### ZrC (rock salt): steering its Grüneisen parameter with the share of C replaced by N

The task is to find the share of C replaced by N at which ZrC (rock salt) has a Grüneisen parameter of 1.648, within 0.004. Calculations with PET-OMAD-S, run in UPET, provide the answer. The available runs cover 0, 25, 50, 75 and 100 % and nothing in between.

The first run, at 100 %, gives 1.747. An extreme setting was tried first, and the result was too high. The settings on the far side of it do not exist, so the search turns to 75 %. This run gives 1.661. The result is closer, but not yet at the target, so we continue to 50 % and get 1.639. The search ends without a match. The target, 1.648, falls between the results for 50 % and 75 %, two adjacent settings, yet both miss it by more than the tolerance. The nearest result is 1.639, from 50 %. Drawing a straight line between the two results puts the target at roughly 60 %.